## Which of the crystals of four elements has the wanted elastic constant C44

Among 12 crystals of four elements, we look for one with an elastic constant C44 of 111.77 GPa ± 3.00 GPa. Candidates are calculated one by one with SevenNet-0 in SevenNet 0.13.0.

Table: volume per atom for each candidate, from earlier calculations.

```
candidate   structure  volume per atom (Å³)
LaYAl2O6       P4/mmm                10.679
LaGa2BiO6      P4/mmm                11.961
LiPbBO4           I-4                12.257
In4SbAsP2       P-42m                29.575
YScAl2As4      I4/mmm                21.387
Mg3HgSe2S2       P3m1                26.068
LaNbSi2O8       I-4m2                12.166
ScAlIn2O6          R3                11.627
AlIn3C2O2        P3m1                15.783
YGaIn2O6           R3                12.783
FePbCO2        P4/mmm                11.870
SrNb2PbO6      P4/mmm                13.719
```

For crystals of four elements, a larger volume per atom has mostly gone with a lower elastic constant C44 in earlier results, and the choice follows this. First candidate: YGaIn2O6, with 52.82 GPa. To raise the result, the next crystal has a smaller volume per atom: LaYAl2O6, 10.679 Å³, giving 112.76 GPa. The search is over: this is the crystal sought. Total: two runs.